For ZnF2 (rutile), we look for the pressure that gives a lattice parameter a of 4.581 Å within 0.008 Å, using PBEsol calculations in GPAW 26.7.0. Runs are possible only at 0, 3, 6, 9 and 12 GPa, and the search therefore stays within this set.

The first run, at 0 GPa, gives 4.719 Å. The current value is too high. Since pressure usually shortens the lattice parameters, the search moves to 6 GPa, which gives 4.625 Å. The last two runs define a line that meets the target at roughly 8.8 GPa. We take the nearest setting, 9 GPa, and get 4.586 Å. That meets the tolerance, so no further run is needed.